The longitudinal speed of sound of 12 crystals of space group Pmn2_1 is calculated one candidate at a time, with r2SCAN in the unnamed plane-wave code, until one reaches 6.7 km/s within 0.1 km/s. For each candidate, the mean nearest-neighbour distance from earlier calculations is:

```
candidate  mean nearest-neighbour distance (Å)
In2AsP                                    2.58
NiPtSi2                                   2.35
ZrTiN                                     2.14
RuTeSe                                    2.52
FeSbI                                     2.55
FeAsI                                     2.44
VWC                                       2.04
Ga2AsP                                    2.38
FeTeS                                     2.37
NbVO4                                     1.90
YSc3O6                                    2.12
Al2AsP                                    2.39
```

For crystals of space group Pmn2_1, earlier results link a larger mean nearest-neighbour distance to a lower longitudinal speed of sound in most cases. The choice follows this rule.

For FeAsI, the first candidate, the longitudinal speed of sound is 4.8 km/s. The result lies below the target, so VWC is tried next, as its mean nearest-neighbour distance is smaller (2.04 Å). It gives 6.6 km/s. This is within the tolerance, and the search stops at this crystal after two runs.